At which strain along [1-100] under uniaxial stress does the volume per atom of Ti2Ta2NbC5 (R3m) come to 10.468 Å³, within 0.008 Å³? This was answered with PBEsol calculations in VASP 6.6.1. Runs were possible only at -3, -2, -1 and 0 %.

The first run, at 0 %, gave 10.580 Å³. It is known that stretching a crystal usually gives it more volume. Because the current value was too high, −2 % was chosen next. It gave 10.467 Å³. As this lay within the tolerance, the search stopped here, having used two runs.